### Finding the strain along [001] under uniaxial stress at which TiRh (P4/mmm) reaches a target transverse strain

Here the task is to tune the strain along [001] under uniaxial stress until the transverse strain of TiRh (P4/mmm) is 0.6 %, within 0.1 %. The runs are done with PBEsol in VASP. In this exercise, calculations are limited to -3, -1.5, +1.5 and +3 %.

The first run, at −3 %, gives 1.3 %. At this point the result is too high, and a crystal that is stretched in one direction usually shrinks across it. The search therefore continues with +1.5 %, which yields −0.5 %. A straight line through the last two runs reaches the target at about −1.2 %. The nearest available setting is −1.5 %, which gives 0.6 %. This lies within the tolerance of the target, so no further runs are needed.